Calculations with PBEsol in the unnamed code are used to determine the strain along [100] under uniaxial stress at which the mean nearest-neighbour distance of Al3Cu (C2/m) equals 2.659 Å, within 0.001 Å. Runs can be performed at -1.2, 0, +1.2 and +2.4 %, and at no other setting.

The search starts at +2.4 %, with a result of 2.662 Å. It is known that stretching a crystal usually moves its atoms apart. As the value was too high, the search moved to +1.2 %, and the result was 2.659 Å. This meets the target within the tolerance. In total, two runs were needed.